In this example, runs with MACE-MPA-0+D3(BJ) in MACE are made at different settings of strain along [1-100] under uniaxial stress until the density of La2CrFeO6 (R-3) lies within 0.006 g/cm³ of 6.603 g/cm³. The setting can take only the values -3, -1.5, 0, +1.5 and +3 %, and each run uses one of these.

The search starts at 0 %. The result there is 6.566 g/cm³. The current value is too low, and stretching a crystal usually lowers its density. Accordingly, −1.5 % is chosen next. It gives 6.567 g/cm³. Continuing in the same direction, the next run is at −3 %, giving 6.603 g/cm³. The target is reached within the tolerance after three runs, and the search ends here.

The following table gives the runs in the sequence in which they were carried out.

| strain (%) | density (g/cm³) |
|---|---|
| 0 | 6.566 |
| −1.5 | 6.567 |
| −3 | 6.603 |